# Which crystal fits? A target formation energy among crystals of space group P2/m

There are 10 crystals of space group P2/m to choose from. We look for one with a formation energy of 0.127 eV/atom, within 0.020 eV/atom. The formation energy is calculated with PET-OMat-S in UPET, one candidate at a time. Earlier calculations give the mean nearest-neighbour distance of every candidate. These values are listed below.

<table>
<tr><th>candidate</th><th>mean nearest-neighbour distance (Å)</th></tr>
<tr><td>CoCu</td><td>2.45</td></tr>
<tr><td>TiCrMo2N4</td><td>2.10</td></tr>
<tr><td>Co2NiRuSi8</td><td>2.34</td></tr>
<tr><td>Sc2InBN4</td><td>1.77</td></tr>
<tr><td>Al2Cu</td><td>2.62</td></tr>
<tr><td>FeNi2Pt3</td><td>2.62</td></tr>
<tr><td>Ge2Sn4Se3S3</td><td>2.89</td></tr>
<tr><td>MnFe2CoPt2</td><td>2.53</td></tr>
<tr><td>NbCrC</td><td>2.04</td></tr>
<tr><td>Ti2NbCo4Ag</td><td>2.49</td></tr>
</table>

Earlier results for crystals of space group P2/m show a trend. Those with a larger mean nearest-neighbour distance mostly have a higher formation energy. We use this to choose the next candidate.

The first calculation is for NbCrC. It gives -0.258 eV/atom.

We are below the target. Next is CoCu, with a larger mean nearest-neighbour distance of 2.45 Å. Its result is 0.137 eV/atom.

The tolerance is met. We have found the crystal we were looking for.